## Locating the pressure at which Si5Ge (P2/m) attains a given maximum zone-centre phonon frequency without LO shift

Calculations with SevenNet-0 in SevenNet are used to locate the pressure at which the maximum zone-centre phonon frequency without LO shift of Si5Ge (P2/m) reaches 408.49 cm⁻¹ to within 0.70 cm⁻¹. Runs are limited to 0, 1, 2 and 3 GPa, and no intermediate settings are available.

We begin at 2 GPa, which gives 413.43 cm⁻¹.

Because this is above the target and one run cannot show the trend, a second run at 1 GPa is needed. It yields 408.52 cm⁻¹. This agrees with the target of 408.49 cm⁻¹ within the tolerance, and the search ends after two runs.